**Finding a target maximum gap near the Fermi level among point defects in crystals that contain chlorine**

The task: find, among 11 point defects in crystals that contain chlorine, a crystal whose maximum gap near the Fermi level equals 2.56 eV to within 0.10 eV. PBE calculations in VASP 6.6.1 handle one candidate at a time.

The table below lists the distance to the site's neighbours for each candidate, taken from earlier calculations.

```
candidate     crystal structure                                                                defect  mean distance to neighbours (Å)
Cs2CdPbCl6               P4/mmm                                            Se-doped, cell of 40 atoms                            2.791
CuAg3Cl4                  P-43m                                            Mg-doped, cell of 32 atoms                            2.388
SrCl2                  fluorite                                            Ba-doped, cell of 24 atoms                            3.143
Mg2PCl                      R3m   S-doped, +1.2% biaxial strain in the (0001) plane, cell of 28 atoms                            2.502
PbICl                      Pnma                                             S-doped, cell of 24 atoms                            2.823
Cs2HfCl6                  Fm-3m                                            Te-doped, cell of 36 atoms                            2.896
LiSnCl3                     R3c                                            Hg-doped, cell of 30 atoms                            3.137
Cs2Au2Br3Cl3               Fmm2                                            Te-doped, cell of 30 atoms                            2.665
Na3ICl2                   P-3m1  Se-doped, +2.4% biaxial strain in the (0001) plane, cell of 24 atoms                            3.088
TiCl3                         –                                     Pb-doped, sheet, cell of 32 atoms                            2.838
Cs2LiLuCl6                Fm-3m                                            Bi-doped, cell of 40 atoms                            2.724
```

Earlier results on point defects in crystals that contain chlorine guide the search. In that group, crystals whose distance to the site's neighbours is larger mostly have a larger maximum gap near the Fermi level.

The first candidate is Se-doped Cs2CdPbCl6, and its maximum gap near the Fermi level comes out as 1.71 eV.

We need a larger distance to the site's neighbours and take Te-doped Cs2HfCl6, with 2.896 Å. It returns 2.35 eV.

The result falls short of the target. Next comes Se-doped Na3ICl2, whose distance to the site's neighbours is larger at 3.088 Å, and it yields 2.57 eV.

With this the target 2.56 eV is reached, and this crystal is our answer. The search uses three runs.